**Matching a desired density of states near the Fermi level within crystals of the NiAs type**

Among 9 crystals of the NiAs type, the one with a density of states near the Fermi level of 0.458 states/eV per atom, within 0.007 states/eV per atom, was sought. The density of states near the Fermi level was calculated for one candidate at a time with rev-vdW-DF2 in VASP. The structures used had been relaxed beforehand with PBEsol. The following table gives the known mean atomic mass of every candidate.

```
candidate  mean atomic mass (u)
MoAs                      85.44
InGe                      93.72
SiGe                      50.36
TiSe                      63.42
NbN                       53.46
MoC                       53.98
MoP                       63.46
ZrN                       52.62
TaGe                     126.79
```

Earlier results for crystals of the NiAs type show that those with a higher mean atomic mass mostly have a higher density of states near the Fermi level. This relation was used to guide the choice of candidates. For SiGe, the first candidate, the calculation gave 0.344 states/eV per atom. A crystal with a higher mean atomic mass was needed after this low value, and MoAs, at 85.44 u, was calculated, giving 0.508 states/eV per atom. The target having been exceeded, MoP was chosen for its lower mean atomic mass of 63.46 u. Its calculation gave 0.428 states/eV per atom. The search for a crystal with a target of 0.458 states/eV per atom ended without success. It was inferred from the results and from the guiding rule that the mean atomic mass of such a crystal should lie between 63.46 u and 85.44 u. No untried candidate was available in this range, and the closest result recorded was MoP's, at 0.428 states/eV per atom.